### Lattice parameter a of TaNbC2 (P-6m2) as a function of pressure

This search uses PBE in CP2K 2026.2 to find out at which pressure the lattice parameter a of TaNbC2 (P-6m2) comes to 3.609 Å, within 0.005 Å. The available settings are limited to 0, 5, 10 and 20 GPa.

The first run, at 0 GPa, gives 3.699 Å. The value so far is too high. Since pressure usually shortens the lattice parameters, the next run uses 10 GPa, which gives 3.649 Å. A linear estimate from the last two runs points to about 18.0 GPa. The closest setting we can use is 20 GPa, and it gives 3.606 Å. This is close enough to 3.609 Å, and the search ends.

The table that follows gathers the runs described above, listed in the order they were made.

| pressure (GPa) | a (Å) |
|---|---|
| 0 | 3.699 |
| 10 | 3.649 |
| 20 | 3.606 |